This search determines the strain along [111] under uniaxial stress that brings the density of Mo (bcc) to 10.09 g/cm³ (tolerance 0.01 g/cm³). Each run is an r2SCAN calculation in the unnamed code. Runs are available only at 0, +1, +2 and +3 %.

We begin at 0 % and obtain 10.20 g/cm³. The current value is too high, and stretching a crystal usually lowers its density. This points to +1 % as the next setting. It gives 10.16 g/cm³. A linear estimate from the last two runs puts the target near +2.8 %. The closest setting available is +3 %, and it yields 10.09 g/cm³. The search is complete after three runs, since this value is within the tolerance.